## Searching among crystals of space group P6/mmm for a crystal with a chosen maximum zone-centre phonon frequency without LO shift

Among 13 crystals of space group P6/mmm, one with a maximum zone-centre phonon frequency without LO shift of 1018.37 cm⁻¹ within 30.00 cm⁻¹ is sought. The calculations use LDA in VASP, one candidate at a time. For all candidates the mean atomic mass is known in advance, as the table shows.

```json
[
  {"candidate": "Cu2Mo", "mean atomic mass (u)": 74},
  {"candidate": "SrPd5", "mean atomic mass (u)": 103},
  {"candidate": "In2Ni3Au", "mean atomic mass (u)": 100},
  {"candidate": "Cs2Zn3TeN2", "mean atomic mass (u)": 77},
  {"candidate": "MgB2", "mean atomic mass (u)": 15},
  {"candidate": "CaPd5", "mean atomic mass (u)": 95},
  {"candidate": "Cs2Zn3N2O", "mean atomic mass (u)": 63},
  {"candidate": "BaPd5", "mean atomic mass (u)": 112},
  {"candidate": "SrGa2", "mean atomic mass (u)": 76},
  {"candidate": "HfB2", "mean atomic mass (u)": 67},
  {"candidate": "Cs2Zn3SeN2", "mean atomic mass (u)": 71},
  {"candidate": "AlB2", "mean atomic mass (u)": 16},
  {"candidate": "TaCu2", "mean atomic mass (u)": 103}
]
```

Guiding the choice is a rule from earlier results for crystals of space group P6/mmm: as mean atomic mass rises, maximum zone-centre phonon frequency without LO shift mostly falls.

The first candidate is HfB2, with a maximum zone-centre phonon frequency without LO shift of 830.37 cm⁻¹. The value lies below the target. A candidate with a lower mean atomic mass is needed. Cs2Zn3N2O, at 63 u, gives 918.62 cm⁻¹. Since the result is too low, AlB2 is chosen next for its lower mean atomic mass of 16 u, and it gives 1007.91 cm⁻¹. This crystal is the one that was looked for, and the search ends here.